We search 11 crystals of four elements for one with a formation energy of −2.84 eV/atom (to within 0.10 eV/atom), calculating candidates one by one with PBEsol in CP2K. The table below lists the mean nearest-neighbour distance for every candidate, taken from earlier calculations.

| candidate | mean nearest-neighbour distance (Å) |
|---|---|
| BaCaZr2O6 (Amm2) | 2.161 |
| Cd2SiGeP4 (I-4) | 2.349 |
| SrSc2HfO6 (P4/mmm) | 2.119 |
| CaTa4Sn3O14 (R-3m) | 2.059 |
| ScInGeO (R-3m) | 2.349 |
| Ba2HfVO6 (P4/mmm) | 2.160 |
| TaSi4Ge4C (Cm) | 2.212 |
| Hf2WSnS8 (C2/m) | 2.461 |
| LaNbPb2O6 (P4/mmm) | 2.258 |
| ZrNbPb2O6 (R3m) | 2.196 |
| CaTi2PbO6 (P4mm) | 2.019 |

In earlier results for crystals of four elements, candidates with a larger mean nearest-neighbour distance were mostly those with a higher formation energy. This informs which one we try next.

We start with TaSi4Ge4C, which gives 0.34 eV/atom.

The value is above the target. The next candidate should have a smaller mean nearest-neighbour distance. CaTi2PbO6 has 2.019 Å, and it gives −2.82 eV/atom.

This crystal fits the search, and no further candidates need to be checked.